The task is to determine the pressure that brings the minimum direct gap of SrCaZr2O6 (Imm2) to 6.50 eV ± 0.01 eV, by calculations with PBE0@PBE in GPAW 26.7.0. Relaxation of the structures was done separately, with LDA, before the present calculations. Results can be obtained at 0, 5, 10, 15 and 20 GPa, but not at intermediate settings.

At 0 GPa, the starting point, the result is 6.43 eV. A value too low at the extreme setting leaves settings on one side only. Of these, 10 GPa comes next. Its result is 6.50 eV. With the target at 6.50 eV, the result falls within the tolerance. The search therefore stops.